Which of 15 crystals of space group C2 has a band gap of 3.650 eV, within 0.200 eV? Runs with PBE in VASP test one candidate at a time. The candidates and their mean nearest-neighbour distance, as known from earlier calculations, are as follows.

| candidate | mean nearest-neighbour distance (Å) |
|---|---|
| LaYTa2O8 | 1.99 |
| HfAg4SnPb2Se8 | 2.65 |
| TiMoN | 2.05 |
| Li4Cd2SiGeO8 | 1.84 |
| Si3Pb2C5 | 1.97 |
| Zr3Hf5Si8 | 2.58 |
| HfCdSi2O7 | 1.73 |
| CdHgS2 | 2.46 |
| CsCrP2Se7 | 2.40 |
| NaVP2S7 | 2.16 |
| Ti3Si3S2O2 | 2.04 |
| NaLiTaNbO6 | 2.00 |
| AlGa3Bi2Sb2 | 2.72 |
| TiTaSi3Ge | 2.57 |
| ZrHf3Ta2N6 | 2.23 |

For crystals of space group C2, earlier results link mean nearest-neighbour distance and band gap. A larger mean nearest-neighbour distance mostly comes with a smaller band gap. The choice below follows this.

First candidate: HfAg4SnPb2Se8. Its band gap comes out at 0.694 eV. The result is too low. Next is a crystal with a smaller mean nearest-neighbour distance: TiMoN, with 2.05 Å. It gives 0.000 eV. The result for TiMoN moved away from the target. This goes against the rule of thumb. So the mean nearest-neighbour distance is not all that counts. The search goes on. The next candidate, Li4Cd2SiGeO8, has a smaller mean nearest-neighbour distance (1.84 Å), as the last result was too low. It gives 2.642 eV. A linear estimate places the target near a mean nearest-neighbour distance of 1.76 Å. The next candidate is HfCdSi2O7 (1.73 Å), the closest of those remaining, with a result of 3.635 eV. This is the crystal we were looking for. No further candidate is needed.